Finding a crystal with a given mean nearest-neighbour distance among crystals of space group C2/m

The aim was to find, among 10 crystals of space group C2/m, a crystal with a mean nearest-neighbour distance of 2.213 Å within 0.030 Å. Calculations used optB88-vdW in SIESTA, one candidate after another.

The table gives the mean atomic mass, known beforehand for all candidates.

| candidate | mean atomic mass (u) |
|---|---|
| InCuBr4 | 83.00 |
| Ta5VC6 | 85.65 |
| ZrO2 | 41.07 |
| Sr2ZrHfO6 | 54.09 |
| HfO2 | 70.16 |
| CaC2 | 21.37 |
| Ag2Pd3Sn | 108.95 |
| TiO2 | 26.62 |
| NbS2Cl2 | 45.59 |
| ZrTi3O8 | 30.23 |

The choice of candidates followed a trend from earlier results for crystals of space group C2/m. In these, the mean atomic mass and the mean nearest-neighbour distance mostly rise together.

For HfO2, the first candidate, the mean nearest-neighbour distance is 1.999 Å. To raise the result, we chose Ta5VC6, whose mean atomic mass is higher (85.65 u). This gives 2.205 Å. The target is met by Ta5VC6, at 2.205 Å.